## Data on Hf2Ag (I4/mmm): mean nearest-neighbour distance versus pressure

Calculations with PBEsol in VASP 6.6.1 were used to determine at which pressure the mean nearest-neighbour distance of Hf2Ag (I4/mmm) comes to 2.92 Å, within 0.01 Å. Runs are available at 0, 1.5, 3 and 6 GPa and at no other settings, which means the setting in question can only be one of these.

The initial run is made at 0 GPa and gives 2.97 Å. It is known that pressure usually brings the atoms closer together. With the current value too high, this pointed the search toward 1.5 GPa, and the run there gave 2.95 Å. From a straight line through the last two runs, the target should be reached at about 3.8 GPa. The next run is therefore made at 3 GPa, the nearest setting available, and gives 2.94 Å. A linear estimate from the last two results places the target near 6.0 GPa. The closest setting available is 6 GPa, where the value is 2.92 Å. Since the value is within the tolerance, the search ends at this run, having used four runs in total.